Determination of the share of Ga replaced by In at which GaAs (zinc blende) attains a target lattice parameter a

The share of Ga replaced by In at which the lattice parameter a of GaAs (zinc blende) reaches 5.97 Å, within 0.02 Å, was sought by calculations at the PBE level with VASP. Runs are available at 0, 25, 50, 75 and 100 % only.

The search was started at 0 %. The result was 5.75 Å.
A value below the target was obtained in the first run, which used a setting at one end of the range. The search is therefore continued on the one remaining side, with 25 %. The result is 5.86 Å.
A straight line through the last two runs reaches the target at about 50 %. The nearest available setting, 50 %, was used next and gave 5.97 Å.
The tolerance is met, and the search is concluded with three runs in total.